Among 14 crystals of three elements, we look for an effective electron mass of 0.213 mₑ, with a tolerance of 0.030 mₑ. The effective electron mass is calculated with GLLB-SC in GPAW 26.7.0, one crystal after another. The structures used here come from an earlier relaxation with PBEsol. From earlier calculations, the candidates have the following band gaps.

\begin{tabular}{lrr}
\hline
candidate & structure & band gap (eV) \\
\hline
CdHgS2 & Pmn2\_1 & 1.1 \\
Sr3PbSe4 & Pm-3m & 2.2 \\
ZrHfO4 & P-4m2 & 7.4 \\
GeSn2N4 & Pm & 1.7 \\
CsCu2I3 & Cmcm & 3.9 \\
Cs2HfS3 & P2\_1/m & 3.1 \\
Sr4Te3S & Pm-3m & 3.6 \\
Be4TeSe3 & P-43m & 3.3 \\
Cd6SeS5 & P3m1 & 1.9 \\
Ge2Bi2Te5 & Cm & 0.6 \\
Ga3InP4 & Cm & 2.1 \\
MgPbSe2 & R-3m & 1.5 \\
ZrPtGe & half-Heusler & 1.6 \\
HfSnS4 & Imma & 1.3 \\
\hline
\end{tabular}

In earlier results for crystals of three elements, a larger band gap usually came with a larger effective electron mass. The search makes use of this.

1. Our first choice is HfSnS4, with a result of 0.320 mₑ.
2. We need a lower value, so we choose Ge2Bi2Te5 with its smaller band gap of 0.6 eV. It gives 0.195 mₑ.

This crystal meets the target of 0.213 mₑ, so the search stops after two runs.